Target: a density of 5.757 g/cm³ for TaNbO5 (Pmm2), within 0.010 g/cm³. I vary the biaxial strain in the (100) plane and calculate with SevenNet-0, using SevenNet 0.13.0. Runs are possible at -2, -1, 0, +1 and +2 % only.

At +2 % the result is 5.684 g/cm³. Current result: too low. Because stretching a crystal usually lowers its density, the next setting is +1 %. It gives 5.754 g/cm³. That is within the tolerance, so I stop here.